**Finding the pressure that gives Al (fcc) the wanted density**

The aim is to find the pressure at which Al (fcc) reaches a density of 3.10 g/cm³, to within 0.02 g/cm³. We use PBEsol calculations, run in Quantum ESPRESSO. The settings we can compute are limited to 0, 3, 6 and 12 GPa.

The first run, at 0 GPa, gives 2.77 g/cm³. With the value too low at this point, the physics helps: pressure raises the density. Following that, the next setting is 6 GPa, which gave 2.95 g/cm³. The linear estimate from the last two runs is about 11.0 GPa. The nearest setting we can use is 12 GPa, and it gives 3.10 g/cm³. That is inside the tolerance for a target of 3.10 g/cm³, so we stop after three runs.